**KLiTa2O6 (Pmm2): setting the minimum direct gap by changing the strain along [010] under uniaxial stress**

At which strain along [010] under uniaxial stress does the minimum direct gap of KLiTa2O6 (Pmm2) reach 2.302 eV, within 0.006 eV? Calculations with PBE in Quantum ESPRESSO 7.5 answer this. Only the values -1.6, -0.8, 0, +0.8 and +1.6 % can be sampled in the calculations.

The first run, at +1.6 %, gives 2.284 eV. Run one used the outermost setting, and the value came out too low. The remaining settings are all on one side. The search moved to 0 %. This run gave 2.354 eV. The results at 0 % and +1.6 % bracket the target. A run at +0.8 %, between them, gives 2.316 eV. The results for +0.8 % and +1.6 % lie on either side of the target of 2.302 eV. These settings are neighbours. Neither is within the tolerance, so no setting fits. The nearest result is 2.316 eV, from +0.8 %. Between the two, a straight line reaches the target at about +1.15 %.